Finding the strain along [010] under uniaxial stress that gives HgSnTeSe (Pmm2) the density we want

We now use VASP and r2SCAN to find out at what strain along [010] under uniaxial stress the density of HgSnTeSe (Pmm2) comes to 7.440 g/cm³, allowing a tolerance of 0.008 g/cm³. Runs are possible at 0, +1.5, +3 and +4.5 %, and at no other settings in between or beyond these.

The first run, at 0 %, gives 7.488 g/cm³. So far the value is too high. Since stretching a crystal usually lowers its density, the next setting to try is +3 %, which gives 7.423 g/cm³. The target lies between the results at 0 % and +3 %, so we try +1.5 %, which lies between them. It gives 7.462 g/cm³. No setting meets the tolerance. The target of 7.440 g/cm³ falls between the results for +1.5 % and +3 %, which are next to each other in the list of settings. Of these, +3 % comes closest, giving 7.423 g/cm³. Drawing a straight line between the two results suggests the target would be reached at roughly +2.3 %.